Which of the crystals that contain germanium comes closest to the target minimum direct gap

Our aim was to identify, among 13 crystals that contain germanium, a crystal with a minimum direct gap of 5.095 eV to within 0.100 eV. Each candidate's minimum direct gap was calculated in turn with HSE06 in VASP 6.6.1. Before these calculations, the crystal structures had been relaxed with r2SCAN.

For each candidate we already had the mean atomic mass, as shown in the following table.

```
candidate          mean atomic mass (u)
Si5Ge (P-3m1)                      35.5
Si5Ge3 (Pmm2)                      44.8
Ge2SnN4 (R3m)                      45.7
SiGe2Sn (Cm)                       73.0
Rb3AuGe4 (Pmmn)                    93.0
Ge7Sn5 (C2)                        91.8
Ge5Te4Se (I4/mmm)                  95.3
Sc2GeTe3Se (Imm2)                  89.2
HfGeO4 (R-3m)                      52.5
Ge4Sn3Te6Se (Cm)                  106.5
Hf3GeO8 (Immm)                     61.3
K3AuGe4 (Pmmn)                     75.6
Li8GeSnO8 (Amm2)                   20.8
```

Within crystals that contain germanium, earlier results show the mean atomic mass and the minimum direct gap moving in opposite directions for the most part, with a higher mean atomic mass mostly meaning a smaller minimum direct gap, and this informed the order of the search. A first calculation, for Si5Ge3, yielded a minimum direct gap of 1.161 eV. With the value below the target, we moved to Li8GeSnO8, whose mean atomic mass of 20.8 u is lower, and found 5.051 eV. That matches the target of 5.095 eV, and the search was complete.